Tuning the lattice parameter a of Zn2CrTe3 (Imm2) by pressure

At which pressure does the lattice parameter a of Zn2CrTe3 (Imm2) reach 4.31 Å, within 0.01 Å? This is determined by calculations with PBE in VASP. Only the settings 0, 1.5, 3 and 6 GPa are available for calculation.

Starting at 6 GPa, a value of 4.14 Å is found. Result so far: too low. It is known that pressure usually shortens the lattice parameters. Accordingly, 1.5 GPa was run next and gave 4.27 Å. A straight line through the last two runs reaches the target at about 0.1 GPa. The nearest available setting, 0 GPa, gives 4.33 Å. Neither 0 GPa nor 1.5 GPa gives a result within the tolerance, although the target of 4.31 Å lies between their results and no setting exists between the two. Closest result: 4.33 Å, for 0 GPa. The target would be reached at about 0.5 GPa on a straight line between the two results.